We search 15 crystals that contain bismuth for a Young's modulus of 130 GPa, within 4 GPa, running SevenNet-0 in SevenNet on a single candidate at each step. Earlier calculations provide the following values of the formation energy for the candidates.

\begin{tabular}{lrr}
\hline
candidate & structure & formation energy (eV/atom) \\
\hline
ZnCdSi2Bi4 & I-4 & 0.312 \\
MgBi2O6 & P-42\_1m & -1.195 \\
BaLiBi & P-62m & -0.813 \\
LuY2Bi3O9 & P31m & -2.356 \\
SrCaCr2Bi4 & P4mm & -0.214 \\
Y2ScBiO6 & R3 & -2.958 \\
MnBiS2Cl & C2/m & -0.663 \\
Rb2Al2BiSbO7 & P3m1 & -2.131 \\
NiBi2 & C2/m & -0.075 \\
ScBi & rock salt & -0.692 \\
Bi4PBrO4 & C2/m & -0.926 \\
La4BiSb & I4mm & -0.834 \\
Mg10GeBi & C2 & -0.030 \\
SrLa3Bi2 & Immm & -0.687 \\
Nb3Bi & Pm-3n & 0.083 \\
\hline
\end{tabular}

Among crystals that contain bismuth, a higher formation energy mostly goes with a lower Young's modulus, according to earlier results. The search uses this to choose among the candidates.

A calculation on SrCaCr2Bi4 opens the search and returns 32 GPa.

This is too low, so the next candidate has a lower formation energy: Y2ScBiO6, at -2.958 eV/atom. It gives 128 GPa.

With this result, the crystal matches the target, and the search finishes.